At which thickness of a film with (11-20) faces does the band gap of Mg2AsI (R3m) reach 1.402 eV, within 0.030 eV? We answer this with PBE+D3 calculations in GPAW. All crystal structures had been relaxed with PBE prior to these calculations. Calculations are available only at 4.5, 6.7, 8.9 and 11.2 Å.

The first run, at 11.2 Å, gives 1.216 eV. Since the first run used an end setting and fell short, the remaining candidates lie on one side only. The next run, at 6.7 Å, gives 1.388 eV. This satisfies the tolerance, and the search is complete after two runs.